Searching crystals of space group P-3m1 for a crystal of given basal-plane thermal expansion coefficient at 300 K

Among 13 crystals of space group P-3m1, find one with a basal-plane thermal expansion coefficient at 300 K of 7.96 ×10⁻⁶/K (tolerance 0.20 ×10⁻⁶/K). Calculations: PBEsol in Quantum ESPRESSO 7.5, one candidate per run. Here are the candidates with their shear modulus, taken from earlier calculations:

| candidate | shear modulus (GPa) |
|---|---|
| Sc2GaN3 | 118 |
| Cs2PdC2 | 13 |
| SrAl2Si2 | 39 |
| Sc2AlN3 | 160 |
| CaCd2P2 | 38 |
| WMoC2 | 244 |
| SrZn2N2 | 84 |
| La2SO2 | 54 |
| CaMg2Sb2 | 28 |
| SrZn2As2 | 34 |
| VMoC2 | 203 |
| BaMg2As2 | 35 |
| BaMg2Sb2 | 26 |

The choice uses a trend from earlier results for crystals of space group P-3m1: where the shear modulus is higher, the basal-plane thermal expansion coefficient at 300 K is mostly smaller.

SrAl2Si2 goes first and gives a basal-plane thermal expansion coefficient at 300 K of 8.69 ×10⁻⁶/K.

Since the value is too high, the next candidate is La2SO2, whose shear modulus is higher (54 GPa). Result: 8.52 ×10⁻⁶/K.

A straight line through the last two results puts the target at a shear modulus of about 103 GPa. Closest among those left is Sc2GaN3 (118 GPa), which gives 8.70 ×10⁻⁶/K.

The result of Sc2GaN3 moved away from the target, so the shear modulus is only part of the picture. Since the value is too high, the next candidate is VMoC2, whose shear modulus is higher (203 GPa). Result: 7.95 ×10⁻⁶/K.

It matches 7.96 ×10⁻⁶/K, which ends the search after four runs.